The aim here is to find the biaxial strain in the (100) plane that gives Zr2CN (P4/mmm) a maximum zone-centre phonon frequency without LO shift of 493.90 cm⁻¹, within 2.00 cm⁻¹. I ran the calculations with PBE in CP2K 2026.2. Runs can be done at -1.5, 0, +1.5 and +3 % and at no other setting.

At 0 %, the first run gave 500.92 cm⁻¹.

The value is too high, and one run alone does not show the direction. A second run at +1.5 % gave 493.71 cm⁻¹.

Since this lies within the tolerance, no further runs were needed. The search took two runs in total.